Using rVV10 in Quantum ESPRESSO 7.5, candidates from 8 crystals that contain antimony are calculated one after another until one has a band gap of 0.738 eV, within 0.030 eV. Structures were relaxed beforehand with PBE+D3(BJ).

Already available for all candidates is the mean atomic mass:

```
candidate	structure	mean atomic mass (u)
Sb2S3	C2/m	68
BiSbSe3	R3m	114
InSbTe3	R3m	124
BiSbS3	C2/m	85
BiSbTeSe2	R-3m	123
BiSb3Te3Se3	R3m	119
InSbS3	C2/m	67
GaSbTe3	R3m	115
```

Guide for crystals that contain antimony, from earlier results: a higher mean atomic mass mostly comes with a smaller band gap.

1. For BiSb3Te3Se3, the first candidate, the result is 0.178 eV.
2. Too low, so next is Sb2S3, with its lower mean atomic mass (68 u). It comes out at 0.742 eV.

This crystal is the one looked for, found after two runs.